The question is which of 8 crystals with the rock-salt structure has a minimum direct gap of 3.3 eV, within 0.2 eV. The minimum direct gap is calculated with LAK in VASP, one candidate at a time. For the structures themselves, a prior relaxation with r2SCAN was used.

For all candidates, the mean atomic mass is known beforehand:

```
candidate  mean atomic mass (u)
MgO                          20
ZnO                          41
PbS                         120
SrSe                         83
ScN                          29
AlN                          20
LiCl                         21
YN                           51
```

The choice is guided by a trend seen in earlier results for crystals with the rock-salt structure: a higher mean atomic mass mostly goes with a smaller minimum direct gap. For AlN, the first candidate, the calculation gives 7.0 eV. Too high. Moving to a higher mean atomic mass, the next candidate is SrSe at 83 u, giving 3.4 eV. Close enough: this is the crystal that was wanted.